**Crystals of four elements: identification of a crystal with a specified effective hole mass**

One candidate at a time, PBE+rVV10L calculations in VASP are used to find which of 11 crystals of four elements reaches an effective hole mass of 1.54 mₑ, to within 0.04 mₑ.

The minimum direct gap of each candidate, taken from earlier calculations, is listed below.

| candidate | structure | minimum direct gap (eV) |
|---|---|---|
| Pb6Te3SeS2 | P31m | 1.0 |
| LiLu4InS8 | F-43m | 0.8 |
| HfTiPb2O6 | P4/mmm | 1.6 |
| KMgScN2 | P-4m2 | 2.3 |
| SrZrBr2O2 | P4mm | 2.1 |
| YAlInN3 | P3m1 | 1.9 |
| InBSbP | R3m | 0.5 |
| Mo2TeSeS2 | P3m1 | 1.2 |
| Sr2TiPbO6 | P4mm | 1.3 |
| WMoTe2Se2 | P3m1 | 1.1 |
| WMoTe2Se2 | P-6m2 | 0.5 |

Previous results show that, for crystals of four elements, the minimum direct gaps and effective hole masses mostly rise together: a larger minimum direct gap goes with a larger effective hole mass. The choice was made accordingly.

Mo2TeSeS2 is calculated first: 1.14 mₑ. Below target, hence a candidate with a larger minimum direct gap: HfTiPb2O6 (minimum direct gap 1.6 eV) gives 0.44 mₑ. Contrary to expectation, HfTiPb2O6 lies further from the target. So the minimum direct gap alone does not decide the outcome, and the search goes on. Since the result is too low, KMgScN2 follows, its minimum direct gap being larger at 2.3 eV. It gives 1.63 mₑ. From a straight line through the latest two points, a minimum direct gap of about 2.2 eV is expected. SrZrBr2O2 (2.1 eV) is calculated next: 1.52 mₑ. This result meets the target of 1.54 mₑ, so the crystal sought has been found, after four runs.